Target: a Fermi velocity of 3.14 ×10⁵ m/s, within 0.30 ×10⁵ m/s. Candidates: 14 crystals that contain platinum. Each is calculated with PBEsol in VASP 6.6.1, one at a time.

For each candidate, the volume per atom from earlier calculations is shown in the table.

```json
[
  {"candidate": "MnAgPtGe", "structure": "F-43m", "volume per atom (Å³)": 15.28},
  {"candidate": "MnCoPdPt", "structure": "Pmmm", "volume per atom (Å³)": 13.24},
  {"candidate": "FePt", "structure": "I4_1/amd", "volume per atom (Å³)": 13.45},
  {"candidate": "InCuPt", "structure": "half-Heusler", "volume per atom (Å³)": 17.29},
  {"candidate": "PtTe", "structure": "R-3m", "volume per atom (Å³)": 22.47},
  {"candidate": "Ti2CuPt", "structure": "P4mm", "volume per atom (Å³)": 14.63},
  {"candidate": "Ta2PtRu", "structure": "I4/mmm", "volume per atom (Å³)": 15.68},
  {"candidate": "NiPdPt", "structure": "P3m1", "volume per atom (Å³)": 13.54},
  {"candidate": "LiMgPtSn", "structure": "F-43m", "volume per atom (Å³)": 16.50},
  {"candidate": "PtBi2", "structure": "CdI2 type", "volume per atom (Å³)": 26.43},
  {"candidate": "Ni2PtSn", "structure": "Heusler", "volume per atom (Å³)": 13.70},
  {"candidate": "PdPt", "structure": "R-3m", "volume per atom (Å³)": 14.73},
  {"candidate": "PtReSb", "structure": "half-Heusler", "volume per atom (Å³)": 19.45},
  {"candidate": "LiGaCdPt", "structure": "F-43m", "volume per atom (Å³)": 15.48}
]
```

Earlier data on crystals that contain platinum show a trend. A larger volume per atom mostly comes with a higher Fermi velocity.

The first candidate is Ti2CuPt. Its Fermi velocity comes out at 3.46 ×10⁵ m/s. The value is above the target, so we pick a smaller volume per atom. Ni2PtSn has 13.70 Å³ and gives 5.75 ×10⁵ m/s. This goes against the rule of thumb: Ni2PtSn moved the value away from the target. So the volume per atom alone does not decide it. We continue. To bring the value down, a crystal with a smaller volume per atom is chosen. This is MnCoPdPt (13.24 Å³), which gives 2.68 ×10⁵ m/s. This is too low. A crystal with a larger volume per atom is next: NiPdPt, with 13.54 Å³. It gives 3.05 ×10⁵ m/s. This is the crystal sought. The search ends after four runs.